## A crystal with a chosen maximum zone-centre phonon frequency without LO shift among crystals of the NiAs type

The task is to find which of 11 crystals of the NiAs type has a maximum zone-centre phonon frequency without LO shift of 1005.51 cm⁻¹, within 20.00 cm⁻¹. The maximum zone-centre phonon frequency without LO shift is calculated for one candidate at a time, with PBEsol in VASP 6.6.1.

The mean nearest-neighbour distance of every candidate is known from earlier calculations. It is listed below.

| candidate | mean nearest-neighbour distance (Å) |
|---|---|
| BP | 2.163 |
| BeS | 2.295 |
| NiAs | 2.420 |
| IrSn | 2.692 |
| AuHg | 2.784 |
| NiB | 1.919 |
| CoSi | 2.295 |
| AuSn | 2.815 |
| MgTe | 2.954 |
| LaP | 3.022 |
| BaO | 2.711 |

Among crystals of the NiAs type, a larger mean nearest-neighbour distance mostly goes with a lower maximum zone-centre phonon frequency without LO shift. Earlier results show this. The choice of candidate follows from it.

First candidate: NiAs. The calculation gives 295.38 cm⁻¹.

This lies below the target. The search moves to a smaller mean nearest-neighbour distance. The candidate is BP (2.163 Å), and it gives 397.54 cm⁻¹.

The result is too low. Next comes NiB, with a smaller mean nearest-neighbour distance of 1.919 Å. Its value is 1016.93 cm⁻¹.

That is the crystal looked for. No further candidates are needed.